Runs with PET-OMat-S in UPET are used to find the biaxial strain in the (001) plane at which Zr3HfO8 (P-4m2) reaches an in-plane stress of 5.6 GPa. A deviation of up to 1.0 GPa is accepted. Calculations can be done for -2, -1, +1 and +2 % and for no other setting.

A run at -1 % comes first. It gives -5.6 GPa. The value so far is too low. We know that more stretching needs more tensile stress. This points to +2 % as the next setting. It gives 10.0 GPa. A straight line through the last two runs reaches the target at about +1.2 %. The nearest available setting is +1 %. It gives 5.2 GPa. This is within the tolerance of the target, 5.6 GPa. The search ends here, after three runs.